Our task is to find the biaxial strain in the (11-20) plane that brings the band gap of ZnSnO3 (R3c) to 1.097 eV, within 0.020 eV. Each trial is a calculation with BEEF-vdW, run in VASP. Only a fixed set of settings can be run: -0.75, 0, +0.75 and +1.5 %.

At 0 %, the starting point, the value comes out as 1.130 eV. We are above the target so far. To learn which way to go, we calculate at +1.5 % as well, which gives 0.958 eV.

With the target between the results at 0 % and +1.5 %, the obvious next step is +0.75 %. It yields 1.044 eV. No setting gives a result within the tolerance. The target, 1.097 eV, lies between the results for the neighbours 0 % and +0.75 %. The closer of these is 0 %, at 1.130 eV. If we interpolate linearly, the target would be reached at about +0.29 %.